### Adjustment of pressure to obtain a prescribed mean nearest-neighbour distance for Li2NbAgO4 (P-6m2)

This section describes a search for the pressure that brings the mean nearest-neighbour distance of Li2NbAgO4 (P-6m2) to 1.9888 Å, with a tolerance of 0.0020 Å. All runs use PET-MAD-S 1.6 in UPET. Runs are possible at the following settings only: 0, 4, 8 and 12 GPa.

At 0 GPa, a value of 2.0032 Å is obtained in the first run. The value obtained so far is too high. Since pressure usually brings the atoms closer together, the next run is made with 4 GPa, which gives 1.9899 Å. This result is accepted as within the tolerance, and the search is concluded.